Targeting a given change in volume per atom within barium-doped crystals that contain silicon

Calculations with PBEsol in VASP were performed for one candidate at a time, to identify which of 9 barium-doped crystals that contain silicon has a change in volume per atom of 1.16 % within 0.06 %.

For each candidate, the distance to the site's neighbours is available from earlier calculations and is given in the following table.

| candidate | crystal structure | defect | mean distance to neighbours (Å) |
|---|---|---|---|
| CsFe2SiAs | I4mm | Ba-doped, cell of 25 atoms | 3.575 |
| SrAg2Si2 | I4/mmm | Ba-doped, cell of 25 atoms | 3.366 |
| LaCeFe2Si2 | P4mm | Ba-doped, cell of 24 atoms | 3.293 |
| SrPtSi | P2_13 | Ba-doped, cell of 24 atoms | 3.652 |
| KLaSiS4 | P2_1/m | Ba-doped, cell of 28 atoms | 3.121 |
| LaRu3Si2 | P6/mmm | Ba-doped, cell of 36 atoms | 3.416 |
| La2CuSi3 | P-6m2 | Ba-doped, cell of 24 atoms | 3.267 |
| HfSiO4 | I4_1/amd | Ba-doped, cell of 48 atoms | 2.462 |
| SrSi2 | I4_1/amd | Ba-doped, cell of 30 atoms | 3.310 |

Within barium-doped crystals that contain silicon, earlier results link a larger distance to the site's neighbours to a smaller change in volume per atom in most cases. The candidates were chosen on this basis.

1. The calculation for Ba-doped SrPtSi, taken first, yields 1.05 %.
2. This is below the target, so a crystal with a smaller distance to the site's neighbours was chosen next: Ba-doped CsFe2SiAs, whose distance to the site's neighbours is 3.575 Å. It gives -2.23 %.
3. Against the rule of thumb, Ba-doped CsFe2SiAs lies further from the target. Other factors than the distance to the site's neighbours evidently matter. The search continues. To raise the result, a candidate with a smaller distance to the site's neighbours was selected: Ba-doped La2CuSi3, with 3.267 Å. It gives 2.08 %.
4. From a straight line through the previous two results, the target corresponds to a distance to the site's neighbours of about 3.333 Å. Ba-doped SrSi2, at 3.310 Å, is nearest among those left. Its result is 1.12 %.

The result matches the target of 1.16 % within the tolerance, so this is the crystal sought.